Which of 13 crystals that contain aluminium has a formation energy of -2.2585 eV/atom, within 0.0800 eV/atom? We calculate the formation energy for one candidate at a time, with PW91 in GPAW. Earlier work gives us the mean nearest-neighbour distance for all candidates. The table collects them.

| candidate | structure | mean nearest-neighbour distance (Å) |
|---|---|---|
| AlInO3 | R3c | 1.95 |
| AlGaIn2S6 | P-6m2 | 2.46 |
| Al2InSb2As | I-4m2 | 2.64 |
| Ti4AlSi4Ge3 | C2 | 2.59 |
| GaAlN2 | P3m1 | 1.93 |
| Y2AlGaO6 | R-3 | 1.98 |
| TiAlNi2 | Heusler | 2.55 |
| AlGaIn2O6 | P-6m2 | 1.99 |
| Al2AsP | Pmm2 | 2.42 |
| Al4Sb2AsP | Pm | 2.49 |
| AlCuAg | P3m1 | 2.63 |
| ScAlGaN3 | P3m1 | 2.13 |
| AlGaInP3 | Imm2 | 2.42 |

Among crystals that contain aluminium, a larger mean nearest-neighbour distance mostly goes with a higher formation energy, as earlier results show. This guides our next pick.

The search begins with Al2AsP, at a formation energy of -0.5994 eV/atom. We need a lower value, so we move to a smaller mean nearest-neighbour distance. AlInO3 has 1.95 Å and gives -2.2580 eV/atom. This is within the tolerance of the target, and the search stops after two runs.